I need the share of Pb replaced by Sn at which PbTe (rock salt) has an entropy at 298 K of 52.7 J/(K·mol of atoms), with a tolerance of 0.2 J/(K·mol of atoms). To find it I ran PBEsol calculations in Quantum ESPRESSO at several settings. Runs are available only at 0, 25, 50, 75 and 100 %.

Starting point: 75 %, with a result of 51.3 J/(K·mol of atoms). This is below the target, but one run alone does not show the trend. The second run, at 25 %, gives 53.8 J/(K·mol of atoms). The straight line through the last two results meets the target at about 47 %. At 50 %, the closest setting, the result is 52.7 J/(K·mol of atoms). This value is acceptable, and I stopped the search.